# Searching crystals that contain carbon for a target density

Here the aim was a density of 5.5 g/cm³, within 0.3 g/cm³, among 14 crystals that contain carbon. Each candidate was calculated in turn at the HISS level in the unnamed plane-wave code.

The mean atomic mass of each candidate is already known and listed below.

```
candidate          mean atomic mass (u)
ZrTi2C3 (Immm)                    37.17
Nb2MoCN2 (I4/mmm)                 53.63
Nb5C2N3 (P-6m2)                   53.06
TaVC2 (P4/mmm)                    63.98
Ti2VC3 (Immm)                     30.45
Zr5C2N3 (P-6m2)                   52.22
Nb2VCN2 (I4/mmm)                  46.13
Hf3TaSiC (Aem2)                  126.09
VC (rock salt)                    31.48
SiC (P3m1)                        20.05
TaNbCN (R3m)                      74.97
ZrNb2CN2 (I4/mmm)                 52.84
Hf6Ta2Si2GeC (C2)                131.14
HfTi2C3 (Immm)                    51.71
```

The choice of the next candidate was based on earlier results for crystals that contain carbon, in which a higher mean atomic mass mostly accompanies a higher density.

The first candidate, VC, gives a density of 6.1 g/cm³. Being too high, the value calls for a lower mean atomic mass. For SiC, with 20.05 u, the result is 3.3 g/cm³. From the last two results, a straight line meets the target at a mean atomic mass of roughly 29.03 u. Among those left, Ti2VC3 is nearest with 30.45 u, and its result is 5.4 g/cm³. The search among crystals stopped here, with the sought crystal identified after three runs.